# Adjusting the biaxial strain in the (100) plane to obtain a target density for Ba2SrTi3O9 (P4mm)

We searched for the biaxial strain in the (100) plane that brought the density of Ba2SrTi3O9 (P4mm) to 5.49 g/cm³, within 0.01 g/cm³, using PBE calculations performed with VASP 6.6.1. The grid of settings comprised 0, +0.5, +1 and +1.5 % only.

The search began at +1 %, where the value was 5.42 g/cm³. The run so far had given a value that was too low. The next setting, +0.5 %, was taken on the side indicated because stretching a crystal usually lowers its density. It yielded 5.45 g/cm³. A linear estimate from the last two runs placed the target near -0.17 %, so the next run was made at 0 %, the closest available setting. It gave 5.49 g/cm³. With this result inside the tolerance, the search ended.